Among 12 crystals of space group P4/mmm, we look for one with a maximum zone-centre phonon frequency without LO shift of 723 cm⁻¹, within 20 cm⁻¹. Each candidate is calculated in turn with MACE-MPA-0 in MACE. Known from earlier work, the mean nearest-neighbour distance of each candidate is shown below.

```
candidate	mean nearest-neighbour distance (Å)
SrCaCu2O4	2.11
HfMo3N4	2.14
CaNbSO2	2.27
CuSn3O4	2.13
MgSnTeS	2.91
FeCo6Pt7	2.67
Al2CuAg	2.66
Co2RuMo	2.60
TiVFe2	2.51
SrTa2SnO6	2.19
Al2Pd9Ge	2.76
WSeO6	1.87
```

The choice of candidate follows a pattern seen earlier for crystals of space group P4/mmm. Where the mean nearest-neighbour distance is larger, the maximum zone-centre phonon frequency without LO shift is mostly lower. We begin with Co2RuMo. Its maximum zone-centre phonon frequency without LO shift comes out as 203 cm⁻¹. To raise the result, we choose WSeO6, whose mean nearest-neighbour distance of 1.87 Å is smaller. The calculation gives 711 cm⁻¹. With a value this close to the target of 723 cm⁻¹, this crystal is the answer, found after two runs.